For CuBr (zinc blende), the density depends on the share of Br replaced by Cl. The aim is to find the setting that gives 5.007 g/cm³ within a tolerance of 0.050 g/cm³, and PET-OMAD-S calculations in UPET 0.3.1 are used for this. It is assumed that runs are possible at 0, 25, 50, 75 and 100 % and at no other settings.

The first run, at 0 %, gives 5.463 g/cm³.

The first run is made at an extreme setting and yields a value that is too high. The remaining settings all lie on one side of it, so 50 % is chosen next. The result is 5.013 g/cm³.

This is within the tolerance, and the search is ended.